# Which share of In replaced by Al brings ScIn2N3 (Cc) to the set volume per atom

This search looks for the share of In replaced by Al that brings the volume per atom of ScIn2N3 (Cc) to 14.16 Å³, within 0.20 Å³, using MACE-MPA-0 in MACE 0.3.16. Possible settings: 0, 25, 50, 75 and 100 % only.

The first run, at 50 %, gives 13.54 Å³. Too low, with no direction known from one run. Second run at 75 %: 12.59 Å³. A straight line through the last two runs reaches the target at about 34 %. The nearest available setting is 25 %, which gives 14.55 Å³. Neither 25 % nor 50 % is within the tolerance, although 14.16 Å³ falls between their results and no available setting lies between them. Best: 25 %, 14.55 Å³. Interpolating linearly gives about 35 %.